Target minimum direct gap of ScAlMgO4 (R3m): determination of the required biaxial strain in the (0001) plane

Sought is the biaxial strain in the (0001) plane at which ScAlMgO4 (R3m) has a minimum direct gap of 4.127 eV, within 0.006 eV. Calculations with LDA (VWN) in FLEUR MaX-R8.1 are used. The crystal structures were relaxed with PBE before these calculations. Only 0, +0.5, +1 and +1.5 % are supported as settings for new runs.

The first run, at +1.5 %, gives 4.044 eV. A result below the target was obtained at the very first setting, which lay at one end of the range. Only one direction was therefore left open, and +0.5 % was run next, giving 4.124 eV. Since the target is reached within the tolerance, the search is complete.